# Finding the pressure that gives Mg2Sn (antifluorite) the volume per atom I want

The question is at which pressure the volume per atom of Mg2Sn (antifluorite) reaches 24.7 Å³, within 0.1 Å³, and PBEsol calculations in VASP are used to find it. Runs are only possible at 0, 0.5, 1 and 1.5 GPa, so the answer has to come from one of those settings.

The search begins at 0.5 GPa, which gives 25.3 Å³. The value so far is too high, and since pressure lowers the volume per atom, the next setting to try is 1 GPa, which gives 25.0 Å³.

Following a linear estimate based on the last two runs, the target lies near 1.50 GPa. The nearest available choice, 1.5 GPa, gives 24.7 Å³. The result is within the tolerance, which ends the search after three runs.